# Finding the biaxial strain in the (0001) plane that gives Fe5Si3 (P6_3/mcm) the right in-plane stress

Calculations with CHGNet 0.3.0 in the chgnet package are used to track down the biaxial strain in the (0001) plane at which the in-plane stress of Fe5Si3 (P6_3/mcm) comes to −2.45 GPa, allowing a margin of 0.40 GPa. Runs are available at -2, -1, +1 and +2 % and at no other settings.

At +2 %, the opening run comes out at 4.64 GPa. So far the result is too high. Physics offers a guide here: more stretching needs more tensile stress. Following that hint, the next run uses −1 % and yields −2.17 GPa. With −2.17 GPa at −1 %, the target is met, and the search ends after two runs.